Using VASP with PBE, we search for the share of N replaced by C that brings the distance to the site's neighbours of AlN (rock salt) to 2.0389 Å within 0.0004 Å. The accessible settings are restricted to 0, 3.7, 6.25 and 12.5 %.

At 0 %, the initial calculation yields 2.0345 Å. The opening run at the edge of the range produced a value that is too low. With one side excluded, the search continues at 6.25 %, which yields 2.0390 Å. This value falls inside the tolerance, which concludes the search. Exactly 2.0389 Å would follow at approximately 6.11 %, by interpolation between runs.